The target is a formation energy of -0.722 eV/atom, with a tolerance of 0.040 eV/atom, and the candidates are 10 crystals that contain molybdenum. Their formation energy is calculated individually with PBEsol in GPAW 26.7.0.

The following table lists the candidates together with their volume per atom, taken from earlier calculations.

| candidate | structure | volume per atom (Å³) |
|---|---|---|
| TiAl4Mo | Amm2 | 15.2 |
| Mo3Sn | P6_3/mmc | 16.4 |
| TaMoN2 | Imm2 | 10.3 |
| MgFeCuMo | P4mm | 13.9 |
| YTaWMo3 | R3m | 17.9 |
| RhMoS2O2 | Cmmm | 14.0 |
| TaReMoP3 | Amm2 | 14.5 |
| TaMoCN | Cm | 10.4 |
| W2MoSi4Ge2 | Fmm2 | 13.9 |
| WMo7 | Im-3m | 15.4 |

In earlier results for crystals that contain molybdenum, the volume per atom and the formation energy mostly rise together, a larger volume per atom corresponding to a higher formation energy. This trend directs the search.

The first candidate is WMo7, whose formation energy comes out as -0.008 eV/atom.

The value lies above the target. Choosing a smaller volume per atom, the next candidate is TaMoN2 at 10.3 Å³, giving -0.944 eV/atom.

Since the value is too low, the search moves to a larger volume per atom and takes TaMoCN (10.4 Å³), which yields -0.727 eV/atom.

The crystal thus meets the target of -0.722 eV/atom, and no further candidate is examined.